The target is a formation energy of -0.3283 eV/atom, within 0.0800 eV/atom. The candidates are 11 crystals of space group Pm. Each run uses PBEsol in the unnamed code on one candidate.

For every candidate, the mean atomic mass is already known. It is given in the table below.

\begin{tabular}{lr}
\hline
candidate & mean atomic mass (u) \\
\hline
CuPb3Te2Se2 & 137 \\
Ge3Sn4Pb & 112 \\
Co3NiCu4 & 61 \\
Sr2SeSO6 & 38 \\
CaCdBi4O12 & 66 \\
ZrSi4GeN8 & 28 \\
AlGa2InAs4 & 73 \\
Mn2Co4WMoP4 & 62 \\
TaNbAs2O10 & 42 \\
Mn3Fe2Ni4Pt3 & 91 \\
AlAgS2 & 50 \\
\hline
\end{tabular}

The choice of candidates is guided by earlier results. For crystals of space group Pm, those with a higher mean atomic mass mostly have a higher formation energy. Candidate 1 is Mn3Fe2Ni4Pt3, with a formation energy of -0.0810 eV/atom. The target is lower than this. A lower mean atomic mass is needed. AlGa2InAs4, with 73 u, yields -0.2878 eV/atom. This value is close enough to the target. No further crystal is checked.